Finding the pressure that gives SiC (P6_3mc) the wanted volume per atom

The question here is what pressure brings the volume per atom of SiC (P6_3mc) to 9.76 Å³, to within 0.02 Å³. Calculations with Tersoff in LAMMPS answer it. Calculations were possible at 0, 4, 8 and 12 GPa, and at no other settings.

The first calculation, at 4 GPa, gives 9.91 Å³.

The value so far is too high. Since pressure lowers the volume per atom, the next run goes to 8 GPa, which gives 9.75 Å³. This one is inside the tolerance, and the search ends with two runs.